Which of 12 crystals of three elements has a Debye temperature of 381.7 K, within 10.0 K? The Debye temperature is calculated with PET-OMat-S in UPET, one candidate at a time.

The known mean atomic masses of the candidates are listed below.

```
candidate,structure,mean atomic mass (u)
CaLiBi,P4/nmm,85
Cd2TeS,P-4m2,96
Li5ZrP3,C2/c,24
Fe5SnB2,I4/mcm,52
NbCoMo,Ima2,83
Mg2TeSe,P-6m2,64
WMoSi4,Cmmm,65
Zn4SnS5,R3m,54
Cr4GeS8,F-43m,41
LaNdBi2,R-3m,175
TaVO4,P-42_1m,49
WSiGe,I4mm,95
```

Earlier results for crystals of three elements show that those with a higher mean atomic mass mostly have a lower Debye temperature. This guides the choice of the next candidate.

First comes Li5ZrP3, with a Debye temperature of 462.9 K.

The value lies above the target, so the next candidate needs a higher mean atomic mass. TaVO4, with 49 u, gives 516.2 K.

Contrary to the rule of thumb, TaVO4 takes the value away from the target. So the mean atomic mass does not settle everything. The search proceeds. Since the value is too high, CaLiBi is chosen next for its higher mean atomic mass, 85 u. It gives 229.3 K.

A straight line through the last two results puts the target at a mean atomic mass of about 66 u. Of the remaining candidates, WMoSi4 comes nearest, with 65 u, and gives 615.4 K.

By a linear estimate from the last two results, the target lies near a mean atomic mass of 77 u. The closest candidate left is NbCoMo (83 u). It gives 388.2 K.

This crystal meets the target, which ends the search after five runs.